At what share of Te replaced by S does the mean nearest-neighbour distance of CdTe (zinc blende) reach 2.813 Å, to within 0.010 Å? We answer this with calculations using SCAN+rVV10 in VASP. Only the settings 0, 25, 50, 75 and 100 % can be computed. Intermediate values are not available.

The first run, at 50 %, gives 2.626 Å.
Too low so far. To learn which way the value moves, we add a run at 100 %, which yields 2.530 Å.
The last step went the wrong way, so the next run is on the other side, at 25 %. It gives 2.666 Å.
Not far enough yet, although the direction is right. A run further on, at 0 %, returns 2.814 Å.
This is within the tolerance, so the search stops here.